The question was at which strain along [010] under uniaxial stress the volume per atom of Ba3Cd2As4 (C2/m) would come to 30.727 Å³, with a tolerance of 0.020 Å³. Calculations with PBE in VASP 6.6.1 were used to answer it. The available settings were -3.6, -2.4, -1.2 and 0 %, and no runs were made at other values.

The first run, at -3.6 %, gave 30.257 Å³.

The result was too low, and it is known that stretching a crystal usually gives it more volume. The search therefore moved to -1.2 %, which gave 30.570 Å³.

The last two runs, joined by a straight line, pointed to about 0.0 %. The next run was therefore made at 0 %, the nearest available setting, and gave 30.720 Å³.

This was close enough to the target, and we stopped the search at that point.